### Biaxial strain in the (001) plane needed to reach a target in-plane stress in ZrTi3Si3Ge (Pm)

For ZrTi3Si3Ge (Pm), the question is which biaxial strain in the (001) plane gives an in-plane stress of 2.16 GPa, within 0.40 GPa. Calculations with PBE, run in SIESTA, are used to answer it. For this question, results exist at -1.6, -0.8, +0.8 and +1.6 % only.

The first run, at -1.6 %, gives -4.19 GPa.
The value so far is too low. Since more stretching needs more tensile stress, the next setting to try is +0.8 %, which gives 2.02 GPa.
This is close enough to 2.16 GPa to stop, after two runs in total.